Using VASP with PBEsol, we go through 10 crystals that contain magnesium, one at a time, to find a minimum direct gap of 1.842 eV within 0.100 eV. For each candidate, the volume per atom is known from earlier calculations and appears below.

| candidate | structure | volume per atom (Å³) |
|---|---|---|
| MgAl3GaCdO8 | R3m | 10.3 |
| MgAl2Se4 | I-42m | 24.7 |
| Mg3NF3 | Pm-3m | 10.7 |
| MgPb2TeSe2 | Imm2 | 27.7 |
| Mg2ZnPbTe4 | Cm | 32.2 |
| Mg5Se4S | Immm | 19.6 |
| Mg2Cd2TeS3 | R3m | 25.8 |
| Mg5Se2S3 | Cm | 23.9 |
| MgZn5Te6 | P3m1 | 28.8 |
| MgC2 | C2/c | 11.9 |

Earlier results give us a hint for crystals that contain magnesium. Those whose volume per atom is larger mostly have a minimum direct gap that is smaller, so we pick candidates with that in mind. We start with MgPb2TeSe2, whose minimum direct gap comes out as 0.804 eV. That is too low, so the next candidate should have a smaller volume per atom: Mg5Se4S, with 19.6 Å³. It gives 1.781 eV. This crystal is the one we were looking for, and the search stops here.